This workflow looks for the pressure that brings the density of YTaO4 (P-4m2) to 8.26 g/cm³, allowing a deviation of 0.02 g/cm³, and answers the question with PBEsol calculations in VASP. Calculations are limited to a fixed set of settings, namely 0, 2.5, 5, 7.5 and 10 GPa.

The initial run is made at 5 GPa and returns 8.43 g/cm³. It is known that pressure raises the density. With the value so far too high, the workflow continues on the side this indicates and calculates 0 GPa, which yields 8.22 g/cm³.

With the target enclosed by the runs at 0 GPa and 5 GPa, a setting in between, 2.5 GPa, is chosen next. It gives 8.32 g/cm³. The search ends without a setting that satisfies the tolerance. Its best result comes from 0 GPa, at 8.22 g/cm³. Since the target of 8.26 g/cm³ falls between the values for the adjacent settings 0 GPa and 2.5 GPa, a linear estimate between them puts the matching setting near 1.0 GPa.